**Which of the crystals of space group I-42m has the band gap we want?**

Here we have 15 crystals of space group I-42m, and we look for one with a band gap of 3.974 eV, within 0.100 eV. The band gap is calculated for one candidate at a time with G0W0@r2SCAN in VASP. The crystal structures themselves come from an earlier relaxation with r2SCAN, a separate method.

Before we start, the table shows the known mean atomic mass of every candidate.

```
candidate   mean atomic mass (u)
ZnCd3S4                     66.4
Cu2HgSiSe4                  84.0
Mg2AlAgS4                   39.0
ScGaAg2S4                   57.3
Ca2AlAgS4                   42.9
CdCu2SiS4                   49.5
Zn2AlAgS4                   49.2
BaSrZr2O6                   50.3
AlGaAg2S4                   55.1
Cu2HgSiS4                   60.5
GaAg2BiS4                   77.8
GaInAg2S4                   66.1
HfSn3O8                     55.2
Cu2ZnSnS4                   54.9
MgCd3S4                     61.2
```

Here is a helpful pattern from earlier results: among crystals of space group I-42m, the band gap mostly falls as the mean atomic mass rises. So we let the mean atomic mass guide our choice. We start with AlGaAg2S4. Its band gap comes out as 2.378 eV. Since the result is too low, the next candidate should have a lower mean atomic mass. We take Mg2AlAgS4 (39.0 u) and get 3.970 eV. We have found our crystal, so the search is finished.